A target transverse speed of sound among crystals of four elements

Which of 12 crystals of four elements has a transverse speed of sound of 4.22 km/s? A deviation of up to 0.10 km/s is accepted. The transverse speed of sound is computed with PET-OMAD-S in UPET, for one crystal after another.

The search uses the known mean atomic mass of each candidate, given below.

```
candidate,structure,mean atomic mass (u)
Na2InAgP2,P-4m2,55.10
Sc2Al3In3N8,Cmm2,39.21
ZrTi2Mo2N5,C2/m,44.89
Sr2InTlCd4,R-3m,118.01
SnPb2Te2S,P-3m1,136.73
Ga3SbAsP,Cm,72.80
Cd2HgSe2S,Imm2,102.57
ScAl2GaN4,P2/m,28.08
BeCdSeS,R3m,58.11
Sc2GaInN4,R-3m,41.31
Be3Cd3Se5S,P3m1,65.93
Zn5CdTe3S3,P3m1,76.52
```

The choice of candidates is guided by earlier results for crystals of four elements. In these, the transverse speed of sound is mostly lower when the mean atomic mass is higher.

The first calculation is for Zn5CdTe3S3. The transverse speed of sound is 2.11 km/s. The result lies below the target. The search moves to a lower mean atomic mass. The next candidate is ScAl2GaN4, with 28.08 u. It yields 5.54 km/s. A straight line through the last two results puts the target at a mean atomic mass of about 46.72 u. Among the remaining candidates, ZrTi2Mo2N5 comes nearest, at 44.89 u. It gives 3.28 km/s. From the two latest results, a linear estimate puts the target at a mean atomic mass of 37.90 u. The next candidate is Sc2Al3In3N8, whose mean atomic mass is 39.21 u. The calculation gives 3.45 km/s. No crystal meeting the target of 4.22 km/s was found. The search rule and the computed results narrow the mean atomic mass to the range from 28.08 u to 39.21 u. None of the candidates not yet computed lies within that range. The closest computed value was 3.45 km/s, for Sc2Al3In3N8.